Searching crystals of two elements for a chosen minimum direct gap

Let's find which of 12 crystals of two elements reaches a minimum direct gap of 0.44 eV, within 0.10 eV. The minimum direct gap of each candidate comes from WC in FLEUR, one at a time. We took the structures as relaxed with PBEsol and then ran the calculations on them. The table gives the mean atomic mass for each candidate, which we have already.

```json
[
  {"candidate": "ZnTe", "structure": "P6_422", "mean atomic mass (u)": 96},
  {"candidate": "CdS", "structure": "P3m1", "mean atomic mass (u)": 72},
  {"candidate": "Li3Sb", "structure": "P6_3/mmc", "mean atomic mass (u)": 36},
  {"candidate": "AlN", "structure": "wurtzite", "mean atomic mass (u)": 20},
  {"candidate": "K3Sb", "structure": "Fm-3m", "mean atomic mass (u)": 60},
  {"candidate": "SnC", "structure": "zinc blende", "mean atomic mass (u)": 65},
  {"candidate": "MgO", "structure": "zinc blende", "mean atomic mass (u)": 20},
  {"candidate": "KBr", "structure": "rock salt", "mean atomic mass (u)": 60},
  {"candidate": "ZrO2", "structure": "P2_1/c", "mean atomic mass (u)": 41},
  {"candidate": "BaS", "structure": "rock salt", "mean atomic mass (u)": 85},
  {"candidate": "Sc2O3", "structure": "P-3m1", "mean atomic mass (u)": 28},
  {"candidate": "KCl", "structure": "rock salt", "mean atomic mass (u)": 37}
]
```

Among crystals of two elements, a higher mean atomic mass has mostly gone with a smaller minimum direct gap in earlier results, so we can use the mean atomic mass as a guide. The first candidate is KCl, which gives 5.22 eV. Too high. We go to a higher mean atomic mass and take ZnTe, whose mean atomic mass is 96 u. That gives 0.42 eV. So this crystal is the match, and the search ends after two runs.